This section determines the biaxial strain in the (100) plane for which the density of HfSn3S8 (C2/m) is 4.834 g/cm³ within 0.006 g/cm³. All runs use PBE+D3(BJ) in VASP 6.6.1. Runs are available at 0, +0.5, +1 and +1.5 % and at no intermediate or further settings.

The first run, at 0 %, gives 4.880 g/cm³.

So far the result is too high. From physics, stretching a crystal usually lowers its density. Accordingly, +1 % was run next, and it gave 4.821 g/cm³.

The next setting, +0.5 %, lies between 0 % and +1 %, where the results are on either side of the target. It gives 4.850 g/cm³.

The results for the neighbouring settings +0.5 % and +1 % enclose 4.834 g/cm³, but both miss it by more than the tolerance. The search therefore finds no suitable setting. The closest value is 4.821 g/cm³ for +1 %, and a straight line between the two results gives about +0.78 %.